At which biaxial strain in the (010) plane does the band gap of Si3Ge3N8 (C2) come to 2.568 eV, within 0.020 eV? The question is addressed by calculations with PBEsol, carried out in SIESTA. The geometries come from an earlier relaxation with PBE. Because the runs were restricted to -2.4, -1.2, 0, +1.2 and +2.4 %, intermediate settings are not considered here.

At 0 %, the initial calculation yields 2.693 eV. The value is too high. Since one run alone does not indicate the direction, a second calculation follows at +2.4 %, yielding 2.403 eV. A straight line through the last two runs reaches the target at about +1.0 %. The nearest available setting is +1.2 %, which gives 2.561 eV. This lies within the tolerance, and the search ends.

Listed in the table that follows are all of the runs discussed above, from first to last.

| strain (%) | band gap (eV) |
|---|---|
| 0 | 2.693 |
| 2.4 | 2.403 |
| 1.2 | 2.561 |